A target volume per atom among crystals of space group P-3m1

Which of these 15 crystals of space group P-3m1 has a volume per atom of 10.686 Å³, within 0.800 Å³? We find out by calculating one candidate after another with rSCAN in VASP 6.6.1. Each candidate with its mean atomic mass, which we already have:

| candidate | mean atomic mass (u) |
|---|---|
| Nb2CN | 53.0 |
| MgBe2As2 | 38.4 |
| MgAl2C2 | 20.5 |
| MgB2C2 | 14.0 |
| La2SO2 | 68.4 |
| SrSi2Ge2 | 57.8 |
| AlGa2N3 | 34.7 |
| ScTa | 113.0 |
| Sc2InN3 | 41.1 |
| Al3Pd2 | 58.8 |
| Sc3AuRh2 | 89.6 |
| Sn3TeSe2 | 106.9 |
| Mg3Sb2 | 63.3 |
| ZrPdTe4 | 118.0 |
| K2PdC2 | 41.7 |

Earlier results on crystals of space group P-3m1 link the two properties. Where the mean atomic mass is higher, the volume per atom is mostly larger as well, and this guides which candidate to try.

1. The first crystal calculated is Sc3AuRh2. Result: 17.581 Å³.
2. Too high. So next a crystal with a lower mean atomic mass: SrSi2Ge2, whose mean atomic mass is 57.8 u. It gives 22.968 Å³.
3. SrSi2Ge2 went the wrong way, against the rule of thumb. The mean atomic mass does not decide everything. We continue. Since that is too high, we pick a crystal with a lower mean atomic mass, namely MgB2C2 at 14.0 u. It gives 7.317 Å³.
4. The last two results, on a straight line, point to a mean atomic mass of about 23.4 u. MgAl2C2 is closest with 20.5 u and gives 11.293 Å³.

That settles it. This crystal is the one looked for.